# Searching nitrogen-doped crystals for a chosen substitution energy

The task is to pick from 13 nitrogen-doped crystals the one whose substitution energy is 4.631 eV, to within 0.200 eV. Each candidate in turn is calculated with PBEsol, using Quantum ESPRESSO 7.5. Earlier calculations give the change in volume per atom of each candidate:

| candidate | crystal structure | defect | change in volume (%) |
|---|---|---|---|
| Ga2InAsP2 | P3m1 | N-doped, cell of 24 atoms | -3.954 |
| Nb2O5 | Pbam | N-doped, cell of 28 atoms | 5.399 |
| ZrSO | P2_13 | N-doped, cell of 24 atoms | -1.311 |
| RhO2 | P4_2/mnm | N-doped, cell of 24 atoms | 0.136 |
| ZnSe | wurtzite | N-doped, cell of 36 atoms | -3.603 |
| YClO | P4/nmm | N-doped, cell of 24 atoms | 0.882 |
| PbTiO3 | Pmm2 | N-doped, +0.75% biaxial strain in the (100) plane, cell of 30 atoms | 0.508 |
| MgZn2O3 | P3m1 | N-doped, cell of 24 atoms | 0.728 |
| RbNaH2O2 | Pm | N-doped, cell of 36 atoms | 0.264 |
| ScZnGaO4 | R3m | N-doped, cell of 28 atoms | 0.482 |
| Ti4Al2BC | P-3m1 | N-doped, cell of 32 atoms | -0.701 |
| Si2GeC | P-4m2 | N-doped, cell of 32 atoms | 0.161 |
| SnSiO4 | Cmmm | N-doped, cell of 24 atoms | 0.997 |

Earlier results for nitrogen-doped crystals link the two properties: a larger change in volume per atom usually means a higher substitution energy. We use this to choose.

Starting with N-doped Si2GeC, we obtain -0.414 eV.

That is too low. So we take a crystal with a larger change in volume per atom: N-doped Nb2O5, at 5.399 %. It gives 4.946 eV.

The result exceeds the target, so a smaller change in volume per atom is needed. N-doped SnSiO4 has 0.997 % and gives 4.523 eV.

This is the crystal we looked for.